# TiTaW2N4 (P3m1): finding the pressure that gives a target volume per atom

This study searches for the pressure that brings the volume per atom of TiTaW2N4 (P3m1) to 12.326 Å³, to within 0.010 Å³, using PBE calculations in VASP. Runs can be performed at 0, 1.5, 3, 4.5 and 6 GPa, and at no settings in between.

We start at 1.5 GPa, where the calculation yields 12.246 Å³. At this point the result is too low. It is known that pressure lowers the volume per atom. This points the search toward 0 GPa, where the value is 12.322 Å³. This meets the target of 12.326 Å³ within the tolerance, so the search stops after two runs.